Among 12 crystals of space group Cm, we look for one with a minimum direct gap within 0.050 eV of 1.347 eV. Calculations with LDA in VASP 6.6.1 are run for one candidate at a time. All crystal structures had first been relaxed with r2SCAN+D3(BJ), and the calculations start from these.

For all candidates, the mean atomic mass is known in advance:

| candidate | mean atomic mass (u) |
|---|---|
| WMoSeS3 | 76 |
| Ga4In2Se3S3 | 70 |
| In2SeS | 85 |
| GeSn2Se5S | 82 |
| Mo2TeS3 | 69 |
| W2Mo2Se3S5 | 80 |
| Ga4TeSe3 | 80 |
| Sb4Te3Se2S | 106 |
| Mo4SeS7 | 57 |
| Li3AlGa2Se3S3 | 43 |
| Al8Se5S3 | 44 |
| Bi3SbTe6 | 151 |

In crystals of space group Cm, as earlier results show, the minimum direct gap is mostly smaller where the mean atomic mass is higher. This points to which candidate to take.

First, Bi3SbTe6 is calculated. The result is 0.263 eV. To bring the value up, we pick a crystal whose mean atomic mass is lower: In2SeS, at 85 u. The result is 1.303 eV. The search is therefore complete after two runs, and this crystal is the answer.